## Screening films with (001) faces that contain oxygen by electron affinity

Which of 11 films with (001) faces that contain oxygen had an electron affinity of 3.70 eV, within 0.08 eV? We calculated one candidate after another with PBE in VASP 6.6.1. The geometries used here came from an earlier relaxation with PBEsol. Each candidate's band gap, taken from earlier calculations, is given in the table.

```
candidate      crystal structure                   film  band gap (eV)
ZrGeO4(001)               I4_1/a                 13.2 Å          3.952
LiAlO2(001)             P4_12_12                  9.4 Å          3.874
HfSO(001)                  P2_13                 11.3 Å          2.105
SiGeN2O(001)                P2_1                 14.4 Å          2.788
Hf3V2O10(001)                  –  8 Å, V at the surface          0.833
SiO2(001)                 rutile                  4.0 Å          2.036
MoPbO4(001)               I4_1/a                 12.0 Å          2.525
NbAlO4(001)                 C2/m                 18.5 Å          3.211
ScTaO4(001)                 C2/m                 13.0 Å          3.545
Ge2SnO6(001)                C2/c                  8.0 Å          1.075
ZrO2(001)                 P2_1/c                  7.8 Å          3.908
```

In earlier results for films with (001) faces that contain oxygen, the electron affinity was mostly smaller when the band gap was larger. The candidates were chosen with this in mind. The search began with Ge2SnO6(001), at 5.93 eV. To bring the value down, we picked LiAlO2(001), with a larger band gap of 3.874 eV, and obtained 2.44 eV. The linear estimate pointed to a band gap of about 2.863 eV. Among the remaining candidates, SiGeN2O(001) was nearest with 2.788 eV, and it gave 3.69 eV. This was the crystal being looked for, and the search ended there.